## Density of Si2Ge3Sn (Imm2) versus biaxial strain in the (001) plane: search for a target value

Target: a density of 4.46 g/cm³ for Si2Ge3Sn (Imm2), within 0.01 g/cm³. The biaxial strain in the (001) plane is varied, and each run is calculated with PBE in CP2K. Calculations are available only at -2.4, -1.2, 0, +1.2 and +2.4 %.

Starting at +1.2 %, the result is 4.39 g/cm³.
Because stretching a crystal usually lowers its density, a value that is too low points to the next setting, −1.2 %. It gives 4.53 g/cm³.
A straight line through the last two runs reaches the target at about 0.0 %. The nearest available setting, 0 %, gives 4.46 g/cm³.
With the target of 4.46 g/cm³ met within tolerance, no further run is needed. The search took three runs.